This section follows a search for the biaxial strain in the (001) plane at which the volume per atom of Co2NiRu2Si10 (Cm) equals 13.654 Å³ within 0.010 Å³, using PBEsol in VASP 6.6.1. It is worth keeping in mind that the runs are limited to a fixed set of settings, namely 0, +1, +2 and +3 %.

At 0 %, the starting point, the result is 13.412 Å³. Our current result is too low. We know from physics that stretching a crystal usually gives it more volume. This points to +1 % as the next setting, and the calculation gives 13.492 Å³. Drawing a straight line through the last two results, we expect the target near +3.0 %. We run the closest available setting, +3 %, and obtain 13.656 Å³. This result is close enough to the target of 13.654 Å³, and the search stops after three runs.

Each run mentioned above appears in the table that follows, in the sequence in which it was carried out.

\begin{tabular}{lr}
\hline
strain (\%) & volume per atom (Å³) \\
\hline
0 & 13.412 \\
1 & 13.492 \\
3 & 13.656 \\
\hline
\end{tabular}